Tuning the minimum direct gap of GeO2 (rutile) by biaxial strain in the (001) plane

For GeO2 (rutile), the question is which biaxial strain in the (001) plane gives a minimum direct gap of 0.96 eV, with a tolerance of 0.01 eV. The runs use LDA in PySCF 2.15.1. Structural relaxation was done beforehand with PBE, a different method from that of the calculations themselves. Calculations are available only at 0, +0.75, +1.5 and +2.25 %.

Starting at +1.5 %, the result is 0.92 eV. The value is too low, and a single run does not tell which direction to take, so a second run follows at +2.25 %, giving 0.88 eV. The last two runs, joined by a straight line, point to about +0.75 %. The nearest setting on offer is +0.75 %. It gives 0.96 eV. That is close enough to the target of 0.96 eV, and the search stops here.